The aim was to find the pressure at which the volume per atom of Ni2SbAs (P-6m2) reached 16.32 Å³, within 0.05 Å³. Calculations with PBE in SIESTA 5.4.2 were used to answer this. Only the settings 0, 2, 4 and 8 GPa were available for the runs.

The search began at 8 GPa, which gave 15.40 Å³. The current value was too low, and pressure lowers the volume per atom. Accordingly, 2 GPa was chosen as the next setting. Its run gave 16.05 Å³. A linear estimate from the last two runs put the target at about -0.5 GPa, so the next run was made at the nearest available setting, 0 GPa. It gave 16.31 Å³. With the result within the tolerance around the target of 16.32 Å³, the search was complete after three runs.